For Cu4SO (P-43m), we look for the strain along [111] under uniaxial stress that gives a volume per atom of 15.07 Å³, to within 0.01 Å³. Each run is a PET-OMAD-S+D3(BJ) calculation in UPET. We can carry out runs at -2, -1, 0, +1 and +2 % and at no other settings.

Starting at 0 %, we find 15.11 Å³.

This is too high, and a single run does not tell us which way to go. A second run at -1 % gives 15.12 Å³.

The result moved the wrong way, so the next run is at +1 %, in the opposite direction. It gives 15.07 Å³.

We have our answer: +1 %, giving 15.07 Å³. It took three runs to get there.